Which of 12 copper-doped crystals has a substitution energy of 2.039 eV, within 0.050 eV? The search answers this by calculating one candidate at a time with MACE-MPA-0 in MACE.

Earlier calculations give the distance to the site's neighbours for every candidate. They are listed below.

\begin{tabular}{lrrr}
\hline
candidate & crystal structure & defect & mean distance to neighbours (Å) \\
\hline
Zn4SeS3 & R3m & Cu-doped, cell of 32 atoms & 2.336 \\
Pd2Si & antifluorite & Cu-doped, cell of 24 atoms & 2.476 \\
MgBe3O4 & I-42m & Cu-doped, cell of 64 atoms & 1.955 \\
Co4Si3Ge & R3 & Cu-doped, cell of 32 atoms & 2.586 \\
ZnSnO3 & R-3 & Cu-doped, cell of 40 atoms & 2.174 \\
ZnGeO3 & R3c & Cu-doped, cell of 40 atoms & 2.039 \\
CrMo3N4 & P-6m2 & Cu-doped, cell of 32 atoms & 2.159 \\
CoNiSi4 & R-3m & Cu-doped, cell of 24 atoms & 2.416 \\
V3Co & Pm-3n & Cu-doped, cell of 32 atoms & 2.649 \\
Al2Ru & I4/mmm & Cu-doped, cell of 27 atoms & 2.793 \\
Ga5Ni & I4/mcm & Cu-doped, cell of 24 atoms & 2.638 \\
Mg2PtSi & P6\_3/mmc & Cu-doped, cell of 32 atoms & 2.426 \\
\hline
\end{tabular}

The choice of candidates is guided by earlier results. For copper-doped crystals, those with a larger distance to the site's neighbours mostly have a lower substitution energy.

A first calculation for Cu-doped Zn4SeS3 yields a substitution energy of 1.268 eV. This result is too low. A crystal with a smaller distance to the site's neighbours is therefore next. This is Cu-doped CrMo3N4, with a distance to the site's neighbours of 2.159 Å. It gives 2.064 eV. This is within the tolerance. This crystal is the one sought.